For CsNaPdI2Br4 (I-4m2), the question is which pressure gives a lattice parameter a of 8.033 Å within 0.030 Å. Each run is an r2SCAN calculation in the unnamed code. The answer is limited to the computed settings, which are 0, 1.5, 3 and 6 GPa.

The search begins at 1.5 GPa with a result of 8.174 Å. The last result is too high. As pressure usually shortens the lattice parameters, the next candidate is 6 GPa, whose run gives 7.708 Å. Drawing a straight line through the last two runs puts the target near 2.9 GPa. The closest available setting is 3 GPa, which gives 8.017 Å. With this run the target of 8.033 Å is reached within the tolerance, after three runs in all.